The strain along [001] under uniaxial stress at which the volume per atom of TaNbO5 (Pm) reaches 14.105 Å³, within 0.004 Å³, is sought here by calculations with PBE in VASP. The settings considered here are restricted to -1.5, -0.75, 0 and +1.5 %.

A first calculation at -1.5 % gives 14.042 Å³. It is known that stretching a crystal usually gives it more volume. With the current value too low, the calculation was therefore repeated at -0.75 %, which yielded 14.076 Å³. A linear estimate from the last two runs places the target near -0.11 %. The closest setting available is 0 %, and it yields 14.103 Å³. This lies within the tolerance, and the search was concluded after three runs.